# Adjustment of pressure to reach a prescribed lattice parameter a for LiInO (P4/mmm)

For LiInO (P4/mmm), the pressure giving a lattice parameter a of 2.952 Å within 0.007 Å is located with PET-MAD-S 1.6 calculations in UPET. Only 0, 2.5, 5, 7.5 and 10 GPa are supported as settings for new runs.

A first run is made at 0 GPa, giving 2.966 Å. It is known that pressure usually shortens the lattice parameters. With the current value too high, 5 GPa was therefore chosen next, and 2.904 Å was obtained.

Between 0 GPa and 5 GPa the target is crossed. At 2.5 GPa, which lies in between, 2.933 Å is obtained. No setting meets the target. The target of 2.952 Å lies between the results for the neighbouring settings 0 GPa and 2.5 GPa, but neither result is within the tolerance. The closest is 0 GPa, with 2.966 Å. A straight-line interpolation between the two reaches the target at about 1.1 GPa.